Biaxial strain in the (0001) plane and the minimum direct gap of GeC (wurtzite)

The task is to locate the biaxial strain in the (0001) plane for which the minimum direct gap of GeC (wurtzite) equals 4.29 eV, with a tolerance of 0.02 eV. All runs use GLLB-SC in GPAW 26.7.0. The crystal structures were relaxed beforehand with PBEsol. Because the runs were restricted to -2.25, -1.5, -0.75 and 0 %, intermediate settings are not considered here.

At 0 %, the initial calculation yields 4.06 eV. Because the opening run at the extreme end of the range already produced a value below the target, the search could move in one direction only. At −1.5 % the result was 4.49 eV.

Drawing a straight line through the two most recent results puts the target near −0.80 %. The closest setting that can be used, −0.75 %, yields 4.28 eV. In total three runs were needed, as this result falls within the tolerance.